The task is to find the biaxial strain in the (001) plane at which Si2CN4 (Aea2) has a minimum direct gap of 4.390 eV, to within 0.004 eV. I use PBE in VASP for the runs. The available settings are 0, +1.2, +2.4 and +3.6 %. I cannot run the calculation at any other value.

At +1.2 %, the first calculation yields 4.403 eV. That is too high, and one run does not tell me which way to go, so I make a second run at +3.6 %. It gives 4.218 eV. Since the target falls between the values at +1.2 % and +3.6 %, I try +2.4 % next and get 4.382 eV. The search ends without a match. The target of 4.390 eV lies between the results for +1.2 % and +2.4 %, two neighbouring settings, but neither result is within the tolerance. The closest is +2.4 %, with 4.382 eV. A straight line between the two results reaches the target at about +1.9 %.